We search among 13 crystals of space group R3m for one whose maximum zone-centre phonon frequency without LO shift equals 883 cm⁻¹ to within 30 cm⁻¹. Each candidate is calculated in turn, using PET-MAD-S 1.6 in UPET.

The bulk modulus of every candidate is already known from earlier calculations, as the following table shows.

```
candidate    bulk modulus (GPa)
GeTe                      31.01
CdPbP2                    53.67
ZrMoSiC                  187.83
Si3Ge3Sn2C2               86.02
Mg2Cd2HgS5                58.05
Al3Ga4InSb8               48.13
Si4GePbN8                235.10
MgZn4SeS4                 68.11
Cd4Hg3Te6Se               39.33
GaIn6As7                  56.33
In2TeC                    56.14
VInC2                    144.56
LiCuHBr                   31.40
```

Earlier results for crystals of space group R3m show that those with a higher bulk modulus mostly have a higher maximum zone-centre phonon frequency without LO shift as well. This trend guides the choice of which candidate to try next.

1. The search begins with In2TeC, which yields 531 cm⁻¹.
2. Because the last value is too low, the next candidate should have a higher bulk modulus. Si3Ge3Sn2C2, at 86.02 GPa, is chosen and yields 735 cm⁻¹.
3. That result is too low, so a crystal with a higher bulk modulus comes next: VInC2, whose bulk modulus is 144.56 GPa. It gives 800 cm⁻¹.
4. From the last two points, a straight line reaches the target at a bulk modulus of about 219.31 GPa. We therefore calculate Si4GePbN8, whose bulk modulus of 235.10 GPa is closest, and obtain 894 cm⁻¹.

Because this result meets the target of 883 cm⁻¹ within the tolerance, this crystal is the one the search was after.